The goal is a Debye temperature of 414.03 K, within 10.00 K, among 13 crystals that contain palladium. We calculate candidates one by one with MACE-MPA-0 in MACE.

We start from the mean atomic mass, already known for all candidates:

| candidate | structure | mean atomic mass (u) |
|---|---|---|
| PdPt5Sn8 | P2/m | 145.1 |
| Ni3Pd | Pmmm | 70.6 |
| MnCoCuPd | Pmm2 | 71.0 |
| SrPdO2 | P4/mmm | 56.5 |
| Ti4CuPd | P4/mmm | 60.2 |
| Sr2ZnPd2 | C2/c | 90.7 |
| FeCo2Pd2 | I4/mmm | 77.3 |
| NiPdGe | P-62m | 79.2 |
| Fe3Ni5PdPt3 | Pmmm | 96.1 |
| Ag4Hg4Pd | I4/mmm | 148.9 |
| Ni7Pd | P2/m | 64.7 |
| Fe4Co3Pd | Cmmm | 63.3 |
| PdPtAs4 | P-1 | 100.2 |

Earlier results for crystals that contain palladium show that those with a higher mean atomic mass mostly have a lower Debye temperature. We use this to guide the choice.

1. For Ag4Hg4Pd, the first candidate, we get 123.38 K.
2. Too low, so we pick Ni7Pd, with a lower mean atomic mass of 64.7 u, and get 459.15 K.
3. A straight line through the last two results puts the target at a mean atomic mass of about 76.0 u. Of the crystals left, FeCo2Pd2 comes nearest, with 77.3 u. It gives 330.21 K.
4. Fitting a straight line to the last two results gives about 69.1 u for the mean atomic mass. The closest candidate left is Ni3Pd (70.6 u), which yields 410.41 K.

This is the crystal we look for, and no further candidates are needed.